Among 11 crystals that contain carbon, we searched for one with a minimum direct gap of 1.636 eV to within 0.100 eV. Each candidate was calculated in turn with PBE+D3(BJ) as implemented in CP2K 2026.2.

The following table reports, for each candidate, the mean nearest-neighbour distance obtained in earlier calculations.

```
candidate    structure  mean nearest-neighbour distance (Å)
SnC        zinc blende                               2.1981
Si4SnC5           P3m1                               1.8982
SiC             P6_3mc                               1.8783
SiC           wurtzite                               1.8771
Si5SnC6           P31m                               1.9020
SnC             P6_3mc                               2.1926
SiC               Pnnm                               1.7425
Al4C3             R-3m                               1.9530
Si5PbC6           P31m                               1.9098
LiAlH2CO5         Imma                               1.3228
GeSnCO             R3m                               2.1010
```

In earlier results for crystals that contain carbon, crystals whose mean nearest-neighbour distance is larger mostly have a smaller minimum direct gap. We rely on this trend when selecting candidates. For the first candidate, SiC (Pnnm), the minimum direct gap came out as 1.922 eV. With the result above the target, we turned to SiC (wurtzite), whose mean nearest-neighbour distance of 1.8771 Å is larger. It yielded 4.032 eV. Contrary to the rule of thumb, SiC (wurtzite) moved the result away from the target. Factors other than the mean nearest-neighbour distance must also play a part. With the result above the target, we turned to SnC (zinc blende), whose mean nearest-neighbour distance of 2.1981 Å is larger. It yielded 1.361 eV. A straight line through the last two results puts the target at a mean nearest-neighbour distance of about 2.1651 Å. Of the remaining candidates, SnC (P6_3mc) comes nearest, at 2.1926 Å, and it gave 1.620 eV. It is therefore the crystal that was looked for. The search required four runs.